## Picking one of the crystals that contain calcium by its mean nearest-neighbour distance

Using PBEsol in VASP 6.6.1, the mean nearest-neighbour distance of 9 crystals that contain calcium is calculated one at a time until one comes to 2.1672 Å, within 0.0400 Å. The mean atomic mass of each candidate is already known and is listed below.

| candidate | mean atomic mass (u) |
|---|---|
| Ba2CaMoO6 (Fm-3m) | 50.7 |
| Ca3Ag2AuSb2P (Pm) | 89.7 |
| CaZnO2 (Cmmm) | 34.4 |
| Ba2Ca2Zn3HgO8 (P4/mmm) | 55.0 |
| CaMgFeH6 (F-43m) | 14.0 |
| CaLa3 (Cu3Au type) | 114.2 |
| SrCaNbGaO6 (I-4) | 38.6 |
| Ca4CI4 (I4/mmm) | 75.5 |
| CaTiO3 (P4mm) | 27.2 |

What helps here is that, for crystals that contain calcium, earlier results show a higher mean atomic mass mostly going with a larger mean nearest-neighbour distance. I picked candidates on that basis. First came CaTiO3. Its mean nearest-neighbour distance came out at 1.9748 Å. That is too low, so the next candidate has a higher mean atomic mass: SrCaNbGaO6, with 38.6 u. It gave 2.0799 Å. From the two latest results, a straight line suggests a mean atomic mass of roughly 48.1 u. Among the remaining candidates, Ba2CaMoO6 is closest with 50.7 u. Its result was 2.1621 Å. Since that is close enough to 2.1672 Å, this crystal is the one the search was meant to find, and the search ends after three runs.